# The mean nearest-neighbour distance of MgSiP2 (I-42d) as a function of the thickness of a film with (110) faces

At which thickness of a film with (110) faces does the mean nearest-neighbour distance of MgSiP2 (I-42d) reach 2.2921 Å, within 0.0030 Å? We answer this with r2SCAN calculations in the unnamed code. The choice is restricted to the settings 4.1, 8.1, 12.2 and 16.2 Å, since runs are possible at these values only.

The search begins at 8.1 Å, with a result of 2.2784 Å.
The value is below the target. One run alone cannot tell us the direction, so we try 12.2 Å next and obtain 2.2921 Å.
This meets the tolerance, and the search ends here, having taken two runs in total.